Objective: find the thickness of a film with (11-20) faces at which the band gap of BeO (wurtzite) reaches 6.018 eV within 0.006 eV. Each run is a PW91 calculation in GPAW. Atomic positions and cell parameters were taken from a preceding PBEsol relaxation. Runs are available only at the following settings: 5.4, 8.1, 10.8 and 13.5 Å.

The initial calculation at 5.4 Å yields 5.833 eV. First run: boundary setting, value too low. Consequently only one direction is open. The next run, with 10.8 Å, returns 6.016 eV. The result agrees with the target of 6.018 eV within the tolerance. The search is complete after two runs.